## Strain along [100] under uniaxial stress as a handle on the mean nearest-neighbour distance of Ga5As3P2 (Cm)

The goal is to find the strain along [100] under uniaxial stress at which the mean nearest-neighbour distance for Ga5As3P2 (Cm) comes to 2.399 Å, within 0.001 Å. I ran PET-MAD-S 1.6+D3(BJ) calculations in UPET at several settings. Keep in mind that runs are only possible at 0, +1.5, +3 and +4.5 %, so the answer has to be one of those settings.

First run: 0 %, giving 2.387 Å. The value so far is too low. Since stretching a crystal usually moves its atoms apart, the next setting to try is +1.5 %, which gave 2.392 Å. A straight-line fit to the last two runs points to about +3.6 %. The nearest setting is +3 %, with a result of 2.396 Å. Going by a straight line through the previous two points, the target should be near +4.1 %. At +4.5 %, the nearest setting on offer, the result is 2.399 Å. That's within the tolerance, so the search is done.